Calculations with PBEsol in VASP 6.6.1 determine at which biaxial strain in the (0001) plane the strain normal to the plane of MgPb2Se3 (P-3m1) reaches 2.388 % within 0.200 %. Computations were restricted to -2.4, -1.2, +1.2 and +2.4 %.

At +1.2 %, the first run yields -1.197 %.

The value so far is too low. Since a crystal that is stretched in a plane usually gets thinner across it, the next setting is -2.4 %, which gives 2.363 %. The result matches the target of 2.388 % within tolerance, and no further runs are needed.